Calculations with LDA, performed in the unnamed code, are used to find the share of Bi replaced by As at which Bi3Sb3Te5Se4 (single layer) has a film height of 7.09 Å, allowing a deviation of 0.02 Å. Calculations are available only at the settings 0, 33.3, 66.7 and 100 %.

A first calculation at 0 % gives a value of 7.21 Å.

First run: extreme setting, value too high. Only the settings on one side remain, so 33.3 % comes next. Result: 7.09 Å.

That result is within the tolerance, and the search is complete after two runs.